### Adjusting the biaxial strain in the (001) plane to reach a target Fermi velocity in IrRu (P4/mmm)

We look for the biaxial strain in the (001) plane at which IrRu (P4/mmm) has a Fermi velocity of 6.600 ×10⁵ m/s. A result within 0.020 ×10⁵ m/s of this counts as a match. All runs use PW91 in GPAW 26.7.0. It helps to know from the start that runs are possible only at 0, +0.75, +1.5 and +2.25 % and at no setting in between.

We begin at 0 %. This first run gives 6.701 ×10⁵ m/s. With +1.5 %, the next run gives 6.507 ×10⁵ m/s. We chose this setting because the first run, made at one end of the range, gave a value that was too high, which leaves only the settings on one side.

The last two runs define a straight line, and that line reaches the target near +0.78 %. The closest setting on offer is +0.75 %. It gives 6.604 ×10⁵ m/s. That result lies within the tolerance, and we can stop here. The search took three runs.